Goal: find the pressure at which YZn (CsCl type) has a product of resistivity and mean free path of 9.83 ×10⁻¹⁶ Ω m² within 0.05 ×10⁻¹⁶ Ω m², using PBE calculations in VASP. At settings other than 0, 2, 4 and 6 GPa, no runs can be done.

The search begins at 0 GPa, with a result of 10.75 ×10⁻¹⁶ Ω m². Too high: that was the outcome of the first run, made at the end of the available range. With the search now confined to one side, 4 GPa is tried next and gives 9.99 ×10⁻¹⁶ Ω m².

Since the last step fell short, the next run goes further, to 6 GPa, and gives 9.85 ×10⁻¹⁶ Ω m². The target of 9.83 ×10⁻¹⁶ Ω m² is met within the tolerance, and the search is complete after three runs.

For reference, every run from the steps above is collected here, in order.

| pressure (GPa) | resistivity × mean free path (×10⁻¹⁶ Ω m²) |
|---|---|
| 0 | 10.75 |
| 4 | 9.99 |
| 6 | 9.85 |